## Which pressure gives Tb (hcp) the density we want

At what pressure does the density of Tb (hcp) come to 9.9 g/cm³ (within 0.1 g/cm³)? To find out, we ran PBEsol calculations in VASP 6.6.1. Only a fixed set of settings is available for runs, namely 0, 2, 4 and 6 GPa.

Starting at 0 GPa, we get 9.1 g/cm³. The value so far is too low. Since pressure raises the density, the next setting to try is 2 GPa, and it gives 9.6 g/cm³. From a straight line through the last two points, the target should be at roughly 3.2 GPa. At 4 GPa, the nearest setting, we get 10.1 g/cm³. So the target of 9.9 g/cm³ is bracketed by two neighbouring settings, 2 GPa and 4 GPa, without either being close enough. The closest result is 10.1 g/cm³, for 4 GPa. A linear estimate between the two puts the crossing at about 3.2 GPa.